**Finding the biaxial strain in the (10-10) plane at which NaNbS2 (P6_3/mmc) has the required band gap**

Calculations with PBE in VASP serve to determine the biaxial strain in the (10-10) plane at which NaNbS2 (P6_3/mmc) reaches a band gap of 0.671 eV, within 0.010 eV. The accessible settings are limited to -3, -1.5, 0, +1.5 and +3 %, and no intermediate values can be run.

The search starts at 0 %, which gives 0.606 eV. To find the direction, a second run is made at +3 %, because the first value is too low. The result is 0.474 eV. A straight line through the last two runs reaches the target at about −1.5 %. The nearest available setting is −1.5 %, which gives 0.637 eV. Drawing a straight line through the last two results points to about −2.4 %. At −3 %, the nearest setting available, the result is 0.671 eV. That result lies within the tolerance, so the search stops here after four runs.